### Reaching a set mean nearest-neighbour distance in Zn2SeS (Cm) by changing the biaxial strain in the (100) plane

Target: a mean nearest-neighbour distance of 2.3860 Å for Zn2SeS (Cm), with a tolerance of 0.0008 Å. We vary the biaxial strain in the (100) plane and calculate each case with Stillinger-Weber in LAMMPS. Only -1, -0.5, 0, +0.5 and +1 % are possible settings for a run here.

We start at 0 % and get 2.3828 Å. We are too low at the moment. We know that stretching a crystal usually moves its atoms apart. That points to +1 %, which gives 2.3879 Å. Drawing a line through the last two points puts the target near +0.63 %. We take +0.5 %, the closest option, and get 2.3859 Å. The result matches 2.3860 Å within the tolerance, which ends the search after three runs.